Matching a wanted minimum direct gap within crystals that contain magnesium

We are looking among 14 crystals that contain magnesium for one with a minimum direct gap of 1.03 eV, give or take 0.10 eV. Each candidate is calculated separately with WC in FLEUR. Structure relaxation was done first, with PBE, and the values here build on those structures.

We already have the mean atomic mass of each candidate, shown below.

| candidate | mean atomic mass (u) |
|---|---|
| MgHgTeSe (Pmm2) | 107.9 |
| Mg2ZnO3 (Immm) | 27.0 |
| MgO (rock salt) | 20.2 |
| Mg3Se2S (Imm2) | 43.8 |
| MgF2 (fluorite) | 20.8 |
| SrMgS2 (R-3m) | 44.0 |
| MgTe (rock salt) | 76.0 |
| MgSiSb2 (Pna2_1) | 74.0 |
| MgCdTe2 (R3m) | 98.0 |
| Mg3Cd3Se5S (P3m1) | 69.8 |
| MgHf2CdO6 (R3) | 59.0 |
| MgZn2O3 (P3m1) | 33.8 |
| MgZnO2 (C2/m) | 30.4 |
| Mg4SiSnO8 (F-43m) | 26.6 |

Earlier results for crystals that contain magnesium show that those with a higher mean atomic mass mostly have a smaller minimum direct gap. We use this to choose the next candidate.

The first candidate is MgHf2CdO6, and its minimum direct gap comes out as 3.46 eV.

Too high, which points to a higher mean atomic mass. MgHgTeSe, at 107.9 u, gives 0.28 eV.

The linear estimate from the last two results is a mean atomic mass of about 96.4 u. Of those left, MgCdTe2 is nearest at 98.0 u: 1.11 eV.

That matches the target 1.03 eV within the tolerance, so this is the crystal we wanted.